**Search over thickness of a hydrogen-capped film with (110) faces for a chosen band gap of SiC (zinc blende)**

I want the thickness of a hydrogen-capped film with (110) faces at which SiC (zinc blende) has a band gap of 2.087 eV, to within 0.050 eV. The runs are PBE calculations in the unnamed code. I can only run the calculations at 4.6, 7.7, 10.8 and 13.9 Å.

At 4.6 Å the first run gives 2.726 eV. My first run was at one end of the range of settings, and its value came out too high. That leaves only settings on one side, so I ran 10.8 Å next. It gives 1.820 eV. The target lies between the results at 4.6 Å and 10.8 Å, so I run 7.7 Å next, between the two. Result: 2.081 eV. This is close enough to 2.087 eV, and the search ends.